The question is which of 9 films that contain copper has a work function of 4.83 eV, within 0.03 eV. The work function is calculated with LDA in CP2K 2026.2, for one candidate at a time.

The table below lists the mean nearest-neighbour distance of each candidate. These values come from earlier calculations.

| candidate | crystal structure | film | mean nearest-neighbour distance (Å) |
|---|---|---|---|
| LaGa3Cu(100) | I4mm | 4.2 Å | 2.59 |
| Al2Ni3Cu(110) | – | 12 Å, Cu at the surface | 2.38 |
| Ni3CuSn2(001) | – | 13 Å, Sn at the surface | 2.46 |
| Cu2GeSe3(010) | Imm2 | 17.5 Å | 2.33 |
| Cu3SeO2(101) | – | 8 Å, Se at the surface | 1.96 |
| TiAl2Cu(100) | Pmn2_1 | 6.2 Å | 2.53 |
| MgZnCuO3(001) | – | 9 Å, Cu at the surface | 2.01 |
| NiCu(11-20) | R-3m | 8.7 Å | 2.38 |
| LaAl3Cu(100) | – | 8 Å, Cu at the surface | 2.58 |

Earlier work on films that contain copper gives a rule. A larger mean nearest-neighbour distance mostly means a smaller work function. The search follows this rule. The search begins with LaAl3Cu(100), which gives 4.10 eV. This is too low. So the next candidate should have a smaller mean nearest-neighbour distance. It is Cu2GeSe3(010), with a mean nearest-neighbour distance of 2.33 Å. It gives 4.85 eV. That matches the target. No further crystal needs to be checked.